Finding the shear strain between [001] and [110] at which MgO (rock salt) has the desired minimum direct gap

The aim is to find the shear strain between [001] and [110] at which the minimum direct gap of MgO (rock salt) comes to 4.539 eV, within 0.010 eV. Calculations with PBEsol in Quantum ESPRESSO are used for this. The runs are restricted to the settings 0, +2.25, +4.5 and +6.75 %. Intermediate values cannot be computed.

A first run is made at +6.75 %. It gives 4.336 eV. Since the first run was made at an extreme setting and returned a value that was too low, the search can continue in one direction only. The next run used +2.25 % and gave 4.545 eV. This agrees with the target of 4.539 eV within the tolerance. The search stops.